At which share of S replaced by O does the electronic permittivity of BeS (zinc blende) reach 3.93, within 0.10? Calculations with AM05 in VASP answer this. The choice is limited to 0, 25, 75 and 100 %, since runs are possible only there.

Starting at 100 %, the value is 3.12. Too low at the end of the range: the first run leaves only one side to search. Running 75 % next gives 3.92. This is within the tolerance, so the search ends after two runs.